# The Debye temperature of crystals of space group I-4m2 and a search for a target value

This part looks for a crystal among 16 crystals of space group I-4m2 whose Debye temperature is 468 K, with a tolerance of 20 K. Candidates are calculated one after the other with LDA, using CP2K 2026.2.

The following table shows the volume per atom of the candidates, which is known from earlier calculations.

| candidate | volume per atom (Å³) |
|---|---|
| Ga3SbAs2 | 24.014 |
| Ga2InAs2P | 23.024 |
| AlIn2AsP2 | 23.936 |
| Zn2CdSeS2 | 21.535 |
| Al2InAs2P | 23.100 |
| AlGa2P3 | 19.815 |
| GaIn2As2P | 24.865 |
| Ga2CuPS2 | 18.505 |
| Cd3SeS2 | 25.412 |
| Al3As2P | 21.520 |
| B3PN2 | 7.444 |
| Ga5In3Sb8 | 30.029 |
| Al3SbAs2 | 24.245 |
| AlGa2N3 | 10.864 |
| Al2InP2N | 17.331 |
| Al2GaAs2P | 21.482 |

For crystals of space group I-4m2, previous calculations suggest that a larger volume per atom usually goes together with a smaller value of the Debye temperature. The search made use of this trend.

The search starts with Al2GaAs2P, which gives 407 K. The value is too low. The next choice is therefore AlGa2P3, which has a smaller volume per atom of 19.815 Å³, and its result is 470 K. This is within the tolerance of the target, so this crystal is the one that was looked for.